Looking through crystals that contain nickel for a set value of maximum zone-centre phonon frequency without LO shift

Using MACE-MPA-0 in MACE 0.3.16, we go through 10 crystals that contain nickel one at a time, looking for a maximum zone-centre phonon frequency without LO shift of 649 cm⁻¹ within 8 cm⁻¹.

Earlier calculations give us the mean nearest-neighbour distance of every candidate, listed below.

| candidate | structure | mean nearest-neighbour distance (Å) |
|---|---|---|
| La2CoNiS6 | R-3 | 2.438 |
| NiIr3Si8 | Pmmm | 2.414 |
| NiIrRuSi6 | P3m1 | 2.404 |
| AlNi3Bi | P-6m2 | 2.430 |
| TiFe3NiPt | Amm2 | 2.589 |
| Ni6Sn2C | P-62m | 2.270 |
| AlTlNi2 | P4/mmm | 2.664 |
| InNiAg | P3m1 | 2.715 |
| Ni3Cu3Sn2 | Pm | 2.567 |
| Co2NiPtB4 | Pm | 1.981 |

For crystals that contain nickel, earlier results suggest a simple rule: a larger mean nearest-neighbour distance mostly means a lower maximum zone-centre phonon frequency without LO shift. We follow it here.

1. We begin with InNiAg, which gives 166 cm⁻¹.
2. Since the result is below the target, we pick Co2NiPtB4, with a smaller mean nearest-neighbour distance of 1.981 Å. Result: 649 cm⁻¹.

That is within the tolerance, so the search is over.